# On the biaxial strain in the (001) plane needed for a given mean nearest-neighbour distance in BaZr2PbO6 (Pmm2)

Calculations with LDA in Quantum ESPRESSO are used to find at which biaxial strain in the (001) plane the mean nearest-neighbour distance of BaZr2PbO6 (Pmm2) comes to 2.1948 Å, within 0.0030 Å. Runs could be performed at -3, -1.5, 0, +1.5 and +3 % and at no other settings.

Starting at 0 %, the value obtained is 2.1631 Å.

Here the value was too low, and stretching a crystal usually moves its atoms apart. The next setting chosen on that basis was +3 %, giving 2.1942 Å.

Since this is within the tolerance of the target value, the search was complete after two runs.